# Finding the number of layers at which MoTe2 (P6_3/mmc) reaches a target ionisation energy

The aim is the number of layers that brings the ionisation energy of MoTe2 (P6_3/mmc) to 5.054 eV, within 0.007 eV. Calculations with rev-vdW-DF2 in Quantum ESPRESSO 7.5 answer this. The accessible settings are limited to 1, 2, 3 and 4 layers.

Starting at 2 layers, the result is 4.994 eV. The result is below the target. To find the direction, a second run is made at 1 layer, which gives 5.058 eV. The target of 5.054 eV is thus met within tolerance, after two runs.